The task was to find which of 8 crystals that contain indium had a band gap of 0.576 eV, within 0.060 eV. The band gap was calculated with PBEsol+D3(BJ) in Quantum ESPRESSO for one candidate at a time. All crystals had first been relaxed with PBEsol, and these structures were then used for the calculations. For all candidates, the mean atomic mass was already available, as shown in the table.

<table>
<tr><th>candidate</th><th>structure</th><th>mean atomic mass (u)</th></tr>
<tr><td>In6As5P</td><td>P3m1</td><td>91</td></tr>
<tr><td>Ga2InN3</td><td>Cmc2_1</td><td>49</td></tr>
<tr><td>InGaZnO4</td><td>R3m</td><td>45</td></tr>
<tr><td>Ga4InSbP4</td><td>R3m</td><td>64</td></tr>
<tr><td>Ga3InO6</td><td>Cm</td><td>42</td></tr>
<tr><td>AlGaInP3</td><td>Cm</td><td>51</td></tr>
<tr><td>InSe</td><td>Pnnm</td><td>97</td></tr>
<tr><td>InP</td><td>zinc blende</td><td>73</td></tr>
</table>

Since earlier results for crystals that contain indium mostly paired a higher mean atomic mass with a smaller band gap, this was used to decide which candidate to try.

The first candidate was Ga3InO6, with a calculated band gap of 1.672 eV.

Because the result was too high, the search turned to a higher mean atomic mass. InP, with a mean atomic mass of 73 u, gave 0.545 eV.

Since this was close enough to 0.576 eV, this crystal was the one looked for and the search ended after two runs.